Screening crystals that contain sulfur by maximum zone-centre phonon frequency without LO shift

To identify which of 10 crystals that contain sulfur has a maximum zone-centre phonon frequency without LO shift of 566 cm⁻¹ within 10 cm⁻¹, we calculate the candidates one at a time with MACE-MPA-0 in MACE. The table below lists the volume per atom of each candidate from earlier calculations.

```
candidate,structure,volume per atom (Å³)
ZrIn2S2N2,P-6m2,18.4
Ge2Sn2TeSeS2,Pmm2,26.4
RbLiSO4,P6_3,15.8
HfSnS4,Cm,25.7
AlInS3,R32,20.0
Bi2SbTe2S,P-3m1,30.1
MgZnAl4S8,F-43m,18.7
Pb4Te2SeS,P3m1,40.2
Mg4TeSe2S,Pm,27.9
LaAgTeS,P2_1/c,25.7
```

Among crystals that contain sulfur, a larger volume per atom mostly goes with a lower maximum zone-centre phonon frequency without LO shift in earlier results. We use this trend to choose the next candidate.

Starting with RbLiSO4, we find a maximum zone-centre phonon frequency without LO shift of 1115 cm⁻¹. This is too high, so we turn to a crystal with a larger volume per atom: Bi2SbTe2S, with 30.1 Å³, gives 133 cm⁻¹. This is too low, so we turn to a crystal with a smaller volume per atom: MgZnAl4S8, with 18.7 Å³, gives 412 cm⁻¹. Being below the target, this points to a crystal with a smaller volume per atom, and ZrIn2S2N2, at 18.4 Å³, yields 569 cm⁻¹. The result identifies this crystal as the one sought.